Using PBEsol in GPAW, we searched among 16 crystals that contain tin for one whose mean nearest-neighbour distance is 2.92 Å, allowing a deviation of 0.04 Å, and calculated the candidates one by one. The table below gives the mean atomic mass of each candidate, which was known before the search began.

```
candidate           mean atomic mass (u)
GeSn2C (R3m)                       80.52
Rb2GeSnIBr5 (Pmmm)                 88.87
Ba3SnO (Pm-3m)                    109.34
HfGeSnC (P3m1)                     95.46
Ni3Ag3Sn2 (Pm)                     92.14
CuAgPdSn (Pm)                      99.14
Si2Ge9Sn (P3m1)                    69.05
TiSnO4 (C2)                        38.43
Si4GeSn2PbC4 (Cm)                  56.47
InCuAgSn (Pmn2_1)                 101.24
Li2SnCl6 (Fm-3m)                   38.37
Ti3Sn (Cu3Au type)                 65.58
Mn3SnC (Pm-3m)                     59.11
Cs2SnPbBr6 (Fm-3m)                107.12
SnPbO3 (R3c)                       74.78
Rb2SrSnIBr5 (Pmmm)                 90.37
```

For crystals that contain tin, previous results indicate that the mean nearest-neighbour distance tends to be larger where the mean atomic mass is higher, and the choice of the next candidate followed this trend.

Our starting point was HfGeSnC, for which the calculation gave 2.25 Å. With the value below the target, we moved to Ba3SnO, whose mean atomic mass of 109.34 u is higher, and found 2.93 Å. That matches the target of 2.92 Å, and the search was complete.